At what strain along [100] under uniaxial stress does the mean nearest-neighbour distance of AlIn2Cu3O6 (C2/m) reach 1.9108 Å, within 0.0010 Å? Calculations with PBEsol in VASP were used to find out. Calculations are available only at the following settings: -1, 0, +1 and +2 %.

A first calculation at 0 % yields 1.8939 Å. The value so far is too low. Since stretching a crystal usually moves its atoms apart, the next setting to try is +1 %, which gives 1.9021 Å. A straight-line estimate through the last two runs lands at about +2.1 %. Since +2 % is the nearest available setting, that was run next, giving 1.9112 Å. That is close enough to the target of 1.9108 Å, and the search ends.